A shear modulus of 53.8 GPa, to within 4.0 GPa, is sought among 11 crystals that contain indium. Each candidate in turn is calculated with PET-MAD-S 1.6 in UPET 0.3.1. The following table lists the volume per atom of the candidates, drawn from calculations carried out earlier.

| candidate | volume per atom (Å³) |
|---|---|
| In2TeS (Pmn2_1) | 29.3 |
| AlInBiAs (P3m1) | 30.3 |
| AlGaInN3 (Pmm2) | 12.3 |
| Al2InAsP2 (Imm2) | 22.9 |
| AlGaIn6P8 (P1) | 24.3 |
| In2B2AsP3 (Pmm2) | 18.4 |
| GaIn5SbAs5 (P3m1) | 28.5 |
| Sc2AlInN4 (Imma) | 10.9 |
| Ti4AlInN2 (P-6m2) | 13.8 |
| GaIn4As3P2 (R3m) | 26.2 |
| In2Ag7Au5Sn2 (I-42m) | 18.7 |

Among crystals that contain indium, a larger volume per atom has mostly gone with a lower shear modulus in earlier results, and the choice of candidates is guided by this.

1. Beginning with In2Ag7Au5Sn2, the result is 13.6 GPa.
2. That falls short, so the next candidate is AlGaInN3, with a smaller volume per atom of 12.3 Å³. The calculation gives 96.2 GPa.
3. A linear estimate from the last two results places the target at a volume per atom of about 15.6 Å³. The nearest remaining candidate is Ti4AlInN2, at 13.8 Å³, which yields 104.6 GPa.
4. The result for Ti4AlInN2 moved away from the target, against the rule of thumb, so volume per atom is not all that counts. The search continues. Since the result exceeds the target, In2B2AsP3 is chosen next for its larger volume per atom of 18.4 Å³. Its value is 51.5 GPa.

Being within the tolerance, this crystal satisfies the search, and no further candidates are examined.